Target minimum direct gap for MgPb2TeSe2 (P-3m1), varying the strain along [0001] under uniaxial stress

Goal: find the strain along [0001] under uniaxial stress at which the minimum direct gap of MgPb2TeSe2 (P-3m1) reaches 1.28 eV, within 0.01 eV. Calculations with HSE06@PBE in GPAW answer this. Geometries come from an earlier relaxation with PBEsol. Runs are possible only at 0, +0.8, +1.6 and +2.4 %.

At +2.4 % the result is 1.32 eV. Result too high at the extreme setting used first. Only one side is left to try, starting with +1.6 %: 1.29 eV. +1.6 % meets the target with 1.29 eV, after two runs.